The question is this. Which of 14 crystals that contain arsenic has an estimated Vickers hardness of 4.15 GPa, within 0.09 GPa? The estimated Vickers hardness is calculated for one candidate at a time, with PET-OMAD-S in UPET.

Each candidate's bulk modulus is available from earlier calculations. These values appear in the table that follows.

```
candidate     structure  bulk modulus (GPa)
GaInSbAs           Pmm2                  50
Al2In3AsP2N2         Pm                  88
Al4Sb3As          I-42m                  54
AlIn5Sb4As2          Cm                  45
Ga3InSb3As          R3m                  49
Al3Ga3Sb5As        P3m1                  51
GaIn5As3P3           Cm                  60
Al8Sb3As2P3          Pm                  65
Ga5AsP4           I-4m2                  75
Ga3InB2As6         P3m1                  74
Ga7Sb4As3            Cm                  53
Al4As3P            Pmm2                  71
AlIn2As3           P3m1                  57
Al2AsN             P3m1                  99
```

Earlier results for crystals that contain arsenic show a pattern. Those with a higher bulk modulus mostly have a higher estimated Vickers hardness. This guides the choice of candidates.

We begin with Ga3InSb3As. The result is 3.88 GPa. The value is too low. A higher bulk modulus is called for, so Al4Sb3As comes next (54 GPa). The result is 4.63 GPa. A straight line through the last two results puts the target at a bulk modulus of about 51 GPa. Of the remaining candidates, Al3Ga3Sb5As comes nearest, at 51 GPa. It gives 4.20 GPa. With this result the target is met. The search ends here.